At what thickness of a film with (110) faces would the mean nearest-neighbour distance of AlAs (zinc blende) reach 2.432 Å, within 0.003 Å? Calculations with PET-MAD-S 1.6 in UPET 0.3.1 were used to find out. Only a fixed set of settings was available for the simulations: 4.1, 8.1, 12.2 and 16.2 Å.

The initial run was made at 12.2 Å and gave 2.438 Å.

The first value was too high. Without knowing which way to move, we ran a second calculation at 4.1 Å, which gave 2.390 Å.

Since 4.1 Å and 12.2 Å bracketed the target, 8.1 Å was tried next and gave 2.431 Å.

This matched 2.432 Å closely enough, and the search was complete.